Among 10 crystals of space group Cm, we look for one with a density of 5.207 g/cm³ within 0.200 g/cm³. The density is calculated for one candidate at a time with PET-MAD-S 1.6 in UPET 0.3.1. The table gives the known mean atomic mass for every candidate.

```
candidate    mean atomic mass (u)
Cd6Te3SeS2                    100
Mg6SbAs3                       49
TaNb3As2N2                     80
Zr2HfTiO8                      45
Al2InSb2As                     81
Ti4TaW3C4                      81
Al2In2As3P                     67
SnGeSiC                        58
Zn2Cd3TeSe4                    91
Si11C                          27
```

The choice of candidates is guided by earlier results for crystals of space group Cm. In these, the density is mostly higher when the mean atomic mass is higher. Candidate 1 is Si11C. Its density is 2.434 g/cm³. This result is too low, so the next candidate should have a higher mean atomic mass. It is Mg6SbAs3, with a mean atomic mass of 49 u, and gives 3.618 g/cm³. From a straight line through the last two results, the target lies at a mean atomic mass of about 79 u. The next candidate is TaNb3As2N2, with 80 u. Its result is 9.427 g/cm³. A linear estimate from the last two results places the target near a mean atomic mass of 57 u. The closest remaining candidate is SnGeSiC, at 58 u, which gives 5.251 g/cm³. This value is within the tolerance. The search ends with this crystal, after four runs.